The goal is a minimum direct gap of 1.929 eV for TiCoSb (half-Heusler), within 0.004 eV. We look for the pressure that gives it. The runs use r2SCAN+rVV10 in VASP. There are runs at 0, 2, 4 and 6 GPa. Those are the only settings we can use.

The search begins at 4 GPa, which gives 1.986 eV.

That is too high. One run does not tell us which way to go, so we try 0 GPa. It gives 1.927 eV.

That result falls inside the tolerance. The search ends here, with two runs in total.